How share of Sc replaced by Ga controls the lattice parameter a of Sc2O3 (R-3)

Calculations in MACE with MACE-MPA-0 are used here. They should find the share of Sc replaced by Ga at which Sc2O3 (R-3) reaches a lattice parameter a of 5.169 Å, within 0.020 Å. We may pick from 0, 25, 50, 75 and 100 %. No other setting can be run.

Run one is at 50 %. It yields 5.288 Å. The result is too high. One run says nothing about direction. So 0 % is tried. The result is 5.415 Å. Draw a straight line through the last two results. It hits the target at about 97 %. We run the nearest setting, 100 %, and get 5.084 Å. The linear estimate from the last two runs is 74 %. Nearest to that is 75 %, which gives 5.183 Å. It meets the tolerance. In total the search took four runs.

Here are the runs, in the order in which they were carried out.

| share replaced (%) | a (Å) |
|---|---|
| 50 | 5.288 |
| 0 | 5.415 |
| 100 | 5.084 |
| 75 | 5.183 |